Selection of crystals that contain nitrogen by maximum zone-centre phonon frequency without LO shift

Which of 8 crystals that contain nitrogen has a maximum zone-centre phonon frequency without LO shift of 524.8 cm⁻¹, within 6.0 cm⁻¹? The maximum zone-centre phonon frequency without LO shift is calculated for one candidate at a time with MACE-MPA-0 in MACE 0.3.16.

Known values of mean atomic mass for the candidates are as follows.

<table>
<tr><th>candidate</th><th>structure</th><th>mean atomic mass (u)</th></tr>
<tr><td>HfSi5N8</td><td>R-3m</td><td>31</td></tr>
<tr><td>YSc6GaN8</td><td>Pmm2</td><td>34</td></tr>
<tr><td>MgZnPbN2</td><td>P2/c</td><td>65</td></tr>
<tr><td>Ti3N2</td><td>R-3m</td><td>34</td></tr>
<tr><td>HfVN2</td><td>P3m1</td><td>64</td></tr>
<tr><td>TiTaNb2N4</td><td>R-3m</td><td>59</td></tr>
<tr><td>Ta4CN3</td><td>P-3m1</td><td>97</td></tr>
<tr><td>ScAl2InN4</td><td>Pm</td><td>34</td></tr>
</table>

For crystals that contain nitrogen, earlier results indicate that the maximum zone-centre phonon frequency without LO shift mostly falls as the mean atomic mass rises: a higher mean atomic mass usually means a lower maximum zone-centre phonon frequency without LO shift. This informs the selection.

The first calculation, of YSc6GaN8, yields 614.9 cm⁻¹.

Too high, so the search turns to a higher mean atomic mass, choosing TiTaNb2N4 (59 u), which gives 528.8 cm⁻¹.

This crystal meets the criterion, and the search concludes after two runs.